## How the biaxial strain in the (10-10) plane controls the volume per atom of Li4NCl (R-3m)

The target is a volume per atom of 12.14 Å³ for Li4NCl (R-3m), with a tolerance of 0.06 Å³. The setting to be varied is the biaxial strain in the (10-10) plane. All runs use PET-OMat-S+D3(BJ) in UPET. Calculations are available only at the following settings: -1.5, 0, +1.5 and +3 %.

The first run, at 0 %, gives 11.75 Å³.
So far the result is too low. It is known that stretching a crystal usually gives it more volume. The search therefore moves to +3 %. The value there is 12.32 Å³.
A straight line through the two latest results suggests about +2.1 %. Since +1.5 % is the nearest setting, we run there. It gives 12.02 Å³.
No available setting meets the target. The results for +1.5 % and +3 % enclose 12.14 Å³, yet both fall outside the tolerance. Of these, +1.5 % comes nearest, with 12.02 Å³. Linear interpolation places the target at about +2.1 %.